### Target volume per atom of Al2GaAsP2 (P3m1): determination of the strain along [11-20] under uniaxial stress

Target: a volume per atom of 21.85 Å³ for Al2GaAsP2 (P3m1), within 0.02 Å³, set by strain along [11-20] under uniaxial stress. Runs use PBE in VASP. The choice of setting is restricted to -1, 0, +1 and +2 %.

A first run at -1 % yields 21.63 Å³.

The value so far is too low. Since stretching a crystal usually gives it more volume, the next setting is +1 %, which gives 21.85 Å³. The result is within the tolerance, so the search stops here, after two runs.